To find the share of Se replaced by S for which the lattice parameter a of SnSe (rock salt) equals 5.79 Å within 0.01 Å, we run a series of PBEsol calculations in VASP 6.6.1. The choice is restricted to the settings 0, 25, 50, 75 and 100 %, since runs are possible at these values only.

The search begins at 0 %, with a result of 5.94 Å.
With the first run already at an end of the range and its value too high, there was just one direction left to go. Moving that way to 50 % gave 5.84 Å.
From a linear estimate based on the last two runs, the target lies at about 75 %. Running at 75 %, the nearest available setting, yields 5.79 Å.
This is close enough to the target of 5.79 Å, within the tolerance, and the search ends after three runs.